Which of 16 crystals of space group P-62m comes to a mean nearest-neighbour distance of 2.70 Å, within 0.02 Å, is found by calculating the candidates one after another with PBEsol in VASP 6.6.1.

The mean atomic mass of every candidate is already known and is listed in the table below.

| candidate | mean atomic mass (u) |
|---|---|
| NbGaP | 64.5 |
| LaPdSn | 121.3 |
| Ga2InAg3C3 | 68.2 |
| CoPdSi | 64.5 |
| NaS | 27.5 |
| Zr3Al3Cu2Pd | 65.3 |
| Zr3Cu4Si2 | 64.9 |
| Zr3Pd4Si2 | 83.9 |
| MnAgP | 64.6 |
| HfTiSi | 84.8 |
| Zr3Al3NiCu2 | 60.0 |
| CoSiGe | 53.2 |
| TaNb4VN6 | 57.3 |
| ZrHfAl2Au2 | 119.6 |
| Fe6Ge2B | 54.6 |
| MnPdGe | 78.0 |

Earlier results for crystals of space group P-62m show that those with a higher mean atomic mass mostly have a larger mean nearest-neighbour distance as well. This trend guides the choice among the candidates.

Starting with MnAgP, we find a mean nearest-neighbour distance of 2.48 Å.

This is too low, so the next candidate should have a higher mean atomic mass: HfTiSi, with 84.8 u. It gives 2.63 Å.

The last result lies below the target, which calls for a higher mean atomic mass. The candidate ZrHfAl2Au2, at 119.6 u, yields 2.67 Å.

The result is below the target. Turning to a crystal with a higher mean atomic mass, we pick LaPdSn (121.3 u) and get 2.93 Å.

No crystal turns up at the end of this search. What the calculations have shown, combined with the rule used to pick candidates, is that the right mean atomic mass should fall between 119.6 u and 121.3 u. None of the candidates still untested has a value in that interval. Among the four runs carried out, ZrHfAl2Au2 came nearest, at 2.67 Å.